We want to find the biaxial strain in its plane at which VClO (single layer) has an ionisation energy of 5.829 eV, within 0.010 eV. To find it, we use calculations with r2SCAN, carried out in VASP 6.6.1. Calculations are available only at the following settings: -2, -1, 0, +1 and +2 %.

Our starting point is -1 %, which gives 5.726 eV. Too low, then. One result alone does not show the direction, so the next run is at -2 %. The result is 5.676 eV. If we draw a straight line through the last two results, it meets the target near +1.1 %. We run at +1 %, the closest setting available, and obtain 5.831 eV. This is within the tolerance of the target, so the search ends here.